### Finding the thickness of a film with (110) faces that gives BN (zinc blende) a target electron affinity

At what thickness of a film with (110) faces does the electron affinity of BN (zinc blende) come to 4.148 eV, within 0.002 eV? To find out, we ran PBE calculations in Quantum ESPRESSO at several settings. Only the settings 5.1, 7.7, 10.3 and 12.8 Å are available for runs, so the search is limited to these.

At 7.7 Å, the first calculation yields 4.121 eV. This is too low, and a single run does not tell us which way to go, so a second run is made at 10.3 Å. It gives 4.145 eV.

Since the last run approached the target without reaching it, we move on to 12.8 Å and obtain 4.149 eV. This meets the tolerance, and the search is finished.